Among 11 sheets that contain oxygen, one is sought whose ionisation energy equals 8.117 eV within 0.200 eV. Each candidate is calculated in turn with rev-vdW-DF2 in VASP 6.6.1.

For each candidate, the mean nearest-neighbour distance has already been calculated. These values are given in the table that follows.

| candidate | form | mean nearest-neighbour distance (Å) |
|---|---|---|
| PbO | 5 layers | 2.339 |
| NbSn2BiO6 | single layer | 2.076 |
| CdPb3O4 | single layer | 2.303 |
| WBr2O2 | single layer | 2.086 |
| NiO2 | 3 layers | 1.876 |
| WMoBr4O4 | 2 layers | 2.056 |
| WO2F2 | 3 layers | 1.822 |
| NiPtO4 | 2 layers | 1.924 |
| AgPb4ClO4 | single layer | 2.314 |
| SnO2 | single layer | 2.115 |
| Bi2S2O | 2 layers | 2.515 |

Earlier results for sheets that contain oxygen show that those with a larger mean nearest-neighbour distance mostly have a lower ionisation energy. This guides the choice of candidates.

1. Starting with AgPb4ClO4, the search obtains an ionisation energy of 5.610 eV.
2. The value falls short of the target. The next choice is NiPtO4, which has a smaller mean nearest-neighbour distance of 1.924 Å, and the calculation gives 7.542 eV.
3. This is too low, so the next candidate should have a smaller mean nearest-neighbour distance: NiO2, with 1.876 Å. It gives 8.217 eV.

This crystal meets the target of 8.117 eV within the tolerance, and the search ends after three runs.